Selecting from films with (001) faces by electron affinity

Using vdW-DF-C09 in SIESTA 5.4.2, candidates from 8 films with (001) faces are calculated one after another until one has an electron affinity of 4.59 eV, within 0.10 eV. The structures used here were relaxed with PBE in advance. The band gap of each candidate, known from earlier calculations:

| candidate | crystal structure | film | band gap (eV) |
|---|---|---|---|
| TaNO(001) | P2_1/c | 5.2 Å | 1.71 |
| SiGeO4(001) | P2/c | 7.0 Å | 2.55 |
| MgSiO3(001) | – | 7 Å, O at the surface | 3.21 |
| Mg3Si3Se2O7(001) | – | 7 Å, Se at the surface | 0.96 |
| NaLuO2(001) | I4_1/amd | 10.1 Å | 3.11 |
| HfO2(001) | rutile | 9.7 Å | 3.91 |
| ZrTiO4(001) | P2_1 | 10.3 Å | 2.65 |
| Mg3Si3S2O7(001) | – | 7 Å, S at the surface | 1.61 |

Among films with (001) faces, a larger band gap has mostly gone with a smaller electron affinity in earlier results, and the choice follows this.

For HfO2(001), the first candidate, the result is 1.99 eV.

Below the target. A smaller band gap is tried with SiGeO4(001) (2.55 eV), which gives 4.62 eV.

The match to 4.59 eV identifies this crystal as the one sought. Two runs were made in all.